The aim was to find the strain along [001] under uniaxial stress at which SiGe2Sn (I-42d) has a mean nearest-neighbour distance of 2.509 Å, to within 0.001 Å, using PBE calculations in CP2K. The available runs are restricted to -1, 0, +1 and +2 %, and intermediate settings were not computed.

At +2 %, the starting point, the result is 2.515 Å.

Given that stretching a crystal usually moves its atoms apart, a value that is too high points toward +1 %, and the run there gave 2.510 Å.

The result falls within the tolerance, so no further runs are needed. In total the search took two runs.